**Finding a wanted electron affinity within sheets that contain hafnium**

The target was an electron affinity of 5.536 eV, within 0.040 eV, among 9 sheets that contain hafnium. Calculations used LDA in Quantum ESPRESSO, one candidate at a time. The crystal structures had been relaxed with PBE+D3(BJ) before these calculations.

The table below records the band gap of each candidate, taken from earlier calculations.

```
candidate                            form  band gap (eV)
ZrHfN2Cl2                    single layer            2.1
HfSe2       parallel, Se over a deeper Se            0.4
ZrHf3Se4S4                       2 layers            0.4
HfCdCl6                      single layer            3.5
Hf3TeSe5                     single layer            0.3
HfBrN                            3 layers            1.8
ZrHf2Se6                         2 layers            0.3
Zr3HfSe8                         3 layers            0.2
HfTiS4                           3 layers            0.2
```

For sheets that contain hafnium, earlier results indicated that the electron affinity was mostly smaller when the band gap was larger. Candidates were picked on that basis.

The first calculation, for HfSe2, returned 5.317 eV. Below target, so the search moved to a smaller band gap: Zr3HfSe8 (0.2 eV) gave 5.528 eV. This was the crystal sought, and the search for 5.536 eV ended after two runs.